To find a crystal among 17 crystals that contain silicon with a Young's modulus of 76.59 GPa (within 3.00 GPa), I calculated candidates one at a time using CHGNet 0.3.0 in the chgnet package. For each candidate, the volume per atom is available from earlier calculations:

| candidate | structure | volume per atom (Å³) |
|---|---|---|
| TiZn2Ni2SiO8 | Imm2 | 10.42 |
| Fe3Si | Cu3Au type | 10.92 |
| TaSi2 | P6_222 | 14.67 |
| SiO2 | P3_121 | 13.82 |
| FeSi | P2_13 | 10.94 |
| TiZn3NiSiO8 | R3m | 10.53 |
| Hf2WSiO8 | P2 | 11.20 |
| SiO2 | P3_221 | 13.82 |
| ZrWSi2O8 | Pm | 10.30 |
| NbSi2 | P6_222 | 14.76 |
| SiC | zinc blende | 10.49 |
| Lu2Si2O7 | C2/m | 12.70 |
| SiO2 | P6_222 | 14.06 |
| PtSi2 | Pnnm | 16.17 |
| WSi2 | P6_422 | 13.61 |
| MoSi2 | I4/mmm | 13.59 |
| GeSiC2 | P-4m2 | 11.29 |

Earlier results for crystals that contain silicon show that those with a larger volume per atom mostly have a lower Young's modulus, which helps guide the choice. For MoSi2, the first candidate, the calculation gives 115.10 GPa. That is too high, so a crystal with a larger volume per atom comes next: PtSi2, whose volume per atom is 16.17 Å³. It gives 79.59 GPa. Close enough: this is the crystal that was wanted.